This entry seeks the pressure at which Ag5Br4F (I4/mmm) has a mean nearest-neighbour distance of 2.562 Å. A deviation of 0.005 Å is accepted. The runs use PBEsol in ABINIT 10.8.3. Only the settings 0, 1.5, 3 and 6 GPa are available for runs.

The search starts at 6 GPa. The value there is 2.466 Å. The value so far is too low. It is known that pressure usually brings the atoms closer together. The next setting is chosen on the side this points to. That setting is 1.5 GPa. It gives 2.530 Å. By a linear estimate, the target lies near -0.8 GPa. The next run uses 0 GPa, which is nearest. It gives 2.560 Å. The result matches the target of 2.562 Å within the tolerance. The search stops after three runs.

The following table records each run described above, from first to last.

| pressure (GPa) | mean nearest-neighbour distance (Å) |
|---|---|
| 6 | 2.466 |
| 1.5 | 2.530 |
| 0 | 2.560 |